## Pressure required for a target change in volume per atom in CoPdPtSi3 (P4mm)

Which pressure brings the change in volume per atom of CoPdPtSi3 (P4mm) to −5.322 %, within 0.400 %? r2SCAN calculations in VASP 6.6.1 are made at several settings to find out. The available settings are limited to 5, 10, 15 and 20 GPa.

A first calculation at 10 GPa yields −4.481 %. With the result too high and only one run so far, a second is made at 5 GPa: −2.411 %. The value moved away from the target. A run at 15 GPa, in the opposite direction, gives −6.298 %. No available setting meets the target of −5.322 %. The results for the neighbouring settings 10 GPa and 15 GPa bracket it, but both lie outside the tolerance. 10 GPa comes closest, at −4.481 %. A straight line between the two results crosses the target near 12.3 GPa.